Among 8 films that contain boron, one with a density of states near the Fermi level of 0.292 states/eV per atom within 0.010 states/eV per atom is sought. The calculations use r2SCAN in GPAW, one candidate at a time.

Each candidate's mean nearest-neighbour distance, taken from earlier calculations, appears in the following table.

| candidate | crystal structure | film | mean nearest-neighbour distance (Å) |
|---|---|---|---|
| MoB2(11-20) | P6/mmm | 6.0 Å | 1.9307 |
| Ti2Al3B10(10-11) | – | 10 Å, Ti at the surface | 1.8996 |
| AlB2(11-20) | P6/mmm | 4.5 Å | 1.9052 |
| AlMoB(001) | Cmcm | 4.6 Å | 2.1359 |
| MoB(001) | Cmcm | 9.2 Å | 2.0406 |
| BaIr2B2(101) | I4/mmm | 11.1 Å | 2.2551 |
| RuB2(100) | Pmmn | 7.1 Å | 1.8803 |
| Al3In2B10(10-11) | – | 10 Å, In at the surface | 1.9139 |

For films that contain boron, earlier results indicate that density of states near the Fermi level is mostly higher where mean nearest-neighbour distance is larger. The search uses this to pick candidates. Starting with Ti2Al3B10(10-11), the calculation gives 0.353 states/eV per atom. Since the result is above the target, RuB2(100) is chosen next for its smaller mean nearest-neighbour distance of 1.8803 Å. Its result is 0.293 states/eV per atom. That matches 0.292 states/eV per atom closely enough, so the search stops after two runs.